The biaxial strain in the (0001) plane giving Ga2AsN (P3m1) a strain normal to the plane of 1.156 % (within 0.100 %) is sought. Each run uses r2SCAN in VASP. Runs are available only at -2.4, -1.2, +1.2 and +2.4 %.

First run at -1.2 % gives 0.633 %. -2.4 % was chosen next because a crystal that is stretched in a plane usually gets thinner across it and the value so far is too low. It gives 1.220 %. This is within the tolerance around the target of 1.156 %, so the search ends here after two runs. Interpolation between the bracketing runs gives about -2.27 % for 1.156 %.